## Finding the right biaxial strain in the (001) plane for a chosen volume per atom in Ta3NbO10 (Cm)

The goal is a volume per atom of 14.023 Å³ for Ta3NbO10 (Cm), give or take 0.030 Å³. The question is what biaxial strain in the (001) plane gets there. We use HSE06 calculations in VASP to find out. Runs were possible at a fixed set of settings only. These were -1.6, -0.8, 0, +0.8 and +1.6 %.

At 0 %, the calculation gives 13.714 Å³. It is known that stretching a crystal usually gives it more volume. With the value too low, the search turns to +1.6 %. The result there is 14.023 Å³. This is close enough to the target of 14.023 Å³. The search stops after two runs.